For Ga2AsP (R3m), which strain along [0001] under uniaxial stress gives a volume per atom of 22.49 Å³, within 0.02 Å³? Each run is a PBE calculation in VASP. The set of possible settings is fixed. It consists of 0, +0.8, +1.6 and +2.4 %.

The search begins at 0 %, with a result of 22.25 Å³. Because stretching a crystal usually gives it more volume and the current value is too low, the next setting to try is +0.8 %. This yields 22.37 Å³. From the last two runs, a straight line puts the target at about +1.60 %. At +1.6 % the value is 22.49 Å³. The tolerance is met. The search stops here.